At which biaxial strain in the (110) plane does the in-plane stress of Ba2ZrTiO6 (P4/mmm) reach -3.926 GPa, within 0.700 GPa? We answer this with PET-MAD-S 1.6 calculations in UPET 0.3.1. Only the settings -2, -1, +1 and +2 % are available for runs.

The search begins at +1 %, with a result of 3.231 GPa. It is known that more stretching needs more tensile stress. The value so far is too high, so the next run uses -1 %, with a result of -3.609 GPa. The deviation from the target of -3.926 GPa is within the tolerance, so no further runs are needed.